A maximum zone-centre phonon frequency without LO shift of 538.8 cm⁻¹, to within 10.0 cm⁻¹, is sought among 9 crystals of space group P3m1. One candidate at a time is calculated with MACE-MPA-0 in MACE 0.3.16. The table below lists the candidates together with their mean nearest-neighbour distance, as obtained in earlier calculations.

| candidate | mean nearest-neighbour distance (Å) |
|---|---|
| TiTa3Nb4C4 | 2.18 |
| Zn5HgSe3S3 | 2.43 |
| YGaInN3 | 2.28 |
| AlGaInAs3 | 2.51 |
| Mn2HgS3 | 2.47 |
| TiCo6Si3Ge3 | 2.39 |
| WMoN2 | 1.98 |
| In2NiCu2Au | 2.68 |
| HfTiN2 | 2.19 |

In earlier results for crystals of space group P3m1, the mean nearest-neighbour distance and the maximum zone-centre phonon frequency without LO shift mostly change in opposite directions: a larger mean nearest-neighbour distance is accompanied by a lower maximum zone-centre phonon frequency without LO shift. The choice of candidates follows this trend.

For In2NiCu2Au, the first candidate, a maximum zone-centre phonon frequency without LO shift of 173.1 cm⁻¹ is calculated.

The value falls short of the target. Next, TiTa3Nb4C4 is chosen for its smaller mean nearest-neighbour distance (2.18 Å), and 591.2 cm⁻¹ is obtained.

A straight line through the last two results puts the target at a mean nearest-neighbour distance of about 2.24 Å. Of the candidates left, YGaInN3 comes nearest, at 2.28 Å. It gives 515.9 cm⁻¹.

A straight line through the last two results puts the target at a mean nearest-neighbour distance of about 2.25 Å. Of the remaining candidates, HfTiN2 comes nearest (2.19 Å) and gives 534.3 cm⁻¹.

This crystal is accordingly taken as the one that was looked for, and no further crystals are examined.